The aim is to find the strain along [001] under uniaxial stress at which Zn2PbBi (Pm) has a transverse strain of -0.577 %, within 0.060 %. The runs use PBE in Quantum ESPRESSO 7.5. Calculations are available only at -1.6, -0.8, +0.8 and +1.6 %.

The search starts at +0.8 %. This gives -0.333 %.

So far the value was too high. The search moved to +1.6 % because a crystal that is stretched in one direction usually shrinks across it. This run gave -0.617 %.

The value is within the tolerance of the target, so the search stopped.